This entry searches for the biaxial strain in the (001) plane at which the density of states at the Fermi level of CePd2Si2 (I4/mmm) is 1.13 states/eV per atom, allowing 0.01 states/eV per atom. PBEsol calculations in the unnamed code supply the values. The setup allows runs at -2.4, -1.6, -0.8 and 0 %, with no settings in between or beyond these.

At −0.8 % the result is 1.07 states/eV per atom.
The result lies below the target, and the direction is not yet known. A run at −1.6 % gives 1.13 states/eV per atom.
This meets the target of 1.13 states/eV per atom within the tolerance, which ends the search.